We search for the biaxial strain in the (0001) plane at which the volume per atom of Pt2SnS6 (P-31m) reaches 19.83 Å³ within 0.03 Å³, computing each run with SevenNet-l3i5+D3(BJ) in SevenNet. We restrict the calculations to the settings -2, -1, 0, +1 and +2 %, since the setup admits no others.

We start at 0 % and obtain 19.71 Å³. The current value is too low. Since stretching a crystal usually gives it more volume, the search moves to +1 %, which gives 19.83 Å³. The result meets the target of 19.83 Å³ within the tolerance, so the search stops here.